### Finding the share of Ge replaced by Si that gives Ge2N2O (Cmc2_1) a target mean nearest-neighbour distance

At which share of Ge replaced by Si does the mean nearest-neighbour distance of Ge2N2O (Cmc2_1) reach 1.80 Å, within 0.01 Å? Calculations with MACE-MPA-0+D3(BJ) in MACE 0.3.16 answer this. The available settings are 0, 25, 50, 75 and 100 %. Runs at other settings are not possible.

A first run at 100 % yields 1.67 Å.
Result of the first run, at the edge of the range: too low. The search therefore moves to the only side left and runs 50 %, obtaining 1.70 Å.
The direction was right but the step too short. Going further, to 0 %, gives 1.80 Å.
This is within the tolerance, so the search ends.